Search over pressure for a set mean nearest-neighbour distance of Ca2ZnCl2O2 (I4/mmm)

At what pressure does the mean nearest-neighbour distance of Ca2ZnCl2O2 (I4/mmm) reach 2.2752 Å, within 0.0050 Å? To be settled by PBEsol calculations in VASP 6.6.1. Only 0, 5, 10 and 15 GPa can be run, and nothing else is available.

Starting at 0 GPa gives 2.3140 Å. 10 GPa next, because the value is too high and pressure usually brings the atoms closer together. Result: 2.2470 Å. From a linear estimate the target lies at about 5.8 GPa. The run at 5 GPa, as near as is available, gives 2.2774 Å. That meets the target of 2.2752 Å within tolerance. No further runs needed.